Among 9 crystals of the CsCl type, which reaches an elastic constant C12 of 118 GPa to within 4 GPa? VASP 6.6.1 calculations with SCAN, one candidate at a time, will tell. The volume per atom of each candidate is known from earlier calculations:

\begin{tabular}{lr}
\hline
candidate & volume per atom (Å³) \\
\hline
CaPd & 21.4 \\
TiMo & 15.6 \\
AlPd & 13.9 \\
CuPd & 13.0 \\
MgAg & 17.5 \\
TiNb & 17.3 \\
ZrRu & 17.3 \\
HfRu & 16.4 \\
CdAg & 18.5 \\
\hline
\end{tabular}

The volume per atom serves as a guide here, since earlier results for crystals of the CsCl type show that a larger volume per atom mostly comes with a lower elastic constant C12. First run: CuPd, giving 166 GPa. Above the target. Next is HfRu, whose volume per atom is larger at 16.4 Å³, with a result of 117 GPa. This crystal is the one sought, and the search ends here.